The question was which of 12 crystals that contain carbon had a maximum zone-centre phonon frequency without LO shift of 505.39 cm⁻¹, within 10.00 cm⁻¹. I calculated the maximum zone-centre phonon frequency without LO shift for one candidate at a time with SevenNet-0 in SevenNet. For each candidate, the mean nearest-neighbour distance from earlier calculations is shown in the table.

| candidate | structure | mean nearest-neighbour distance (Å) |
|---|---|---|
| Hf2PC | P-3m1 | 2.4071 |
| Mn2FeSnC | P4/mmm | 2.1043 |
| Nb2Cr2CN | P4mm | 2.0426 |
| Ta2W3C5 | P-6m2 | 2.2227 |
| Ge3SnPb3C | Cm | 2.4562 |
| HfTi2CN2 | Imm2 | 2.1504 |
| Si2SnCO8 | C2 | 1.5633 |
| ZrSiC2 | R3m | 1.9613 |
| TaSi5Ge3C3 | Cm | 2.0318 |
| Zr3VC4 | Pm-3m | 2.3113 |
| Nb4BCO2 | P-3m1 | 2.2404 |
| Si6GeSnC6 | R3m | 1.9450 |

I relied on a trend seen in earlier results for crystals that contain carbon: a larger mean nearest-neighbour distance mostly came with a lower maximum zone-centre phonon frequency without LO shift.

My first pick was Nb4BCO2, with a result of 642.47 cm⁻¹. The result was above the target, so the next candidate needed a larger mean nearest-neighbour distance. I chose Ge3SnPb3C (2.4562 Å), which gave 453.62 cm⁻¹. A linear estimate from the previous two results put the target at a mean nearest-neighbour distance near 2.3970 Å. Next was Hf2PC, whose mean nearest-neighbour distance of 2.4071 Å was the closest left, and it came out at 501.31 cm⁻¹. Since that was close enough to 505.39 cm⁻¹, this crystal was the one sought.